Which of 10 crystals that contain tin has an effective hole mass of 1.37 mₑ, within 0.09 mₑ? We calculate the effective hole mass one candidate at a time with r2SCAN in VASP.

For each candidate, the minimum direct gap from earlier calculations is as follows.

| candidate | minimum direct gap (eV) |
|---|---|
| WSiSn2O8 (R3m) | 2.628 |
| Be2GeSnAs4 (I-4) | 1.223 |
| ZrSnPb2O6 (I4/m) | 2.895 |
| Sn2PbTe2Se (P3m1) | 0.361 |
| CsLiSn4Cl10 (I422) | 3.325 |
| Si2GeSnO8 (Pmmm) | 3.201 |
| KLiSn4I10 (I422) | 1.714 |
| HfSnO4 (P4/mmm) | 1.563 |
| KLiSn4Br10 (I422) | 2.717 |
| SnSiO3 (cubic perovskite) | 2.490 |

Earlier results for crystals that contain tin show that those with a larger minimum direct gap mostly have a larger effective hole mass. This guides the choice of candidates. For Be2GeSnAs4, the first candidate, the result is 0.18 mₑ. With the result too low, we turn to SnSiO3, which has a larger minimum direct gap (2.490 eV). Result: 0.41 mₑ. Too low. Moving to a larger minimum direct gap, we try CsLiSn4Cl10 (3.325 eV) and get 1.54 mₑ. The linear estimate from the last two results is a minimum direct gap of about 3.199 eV. Si2GeSnO8, with 3.201 eV, is nearest among those left and gives 1.44 mₑ. With this result, the crystal that was looked for is found after four runs.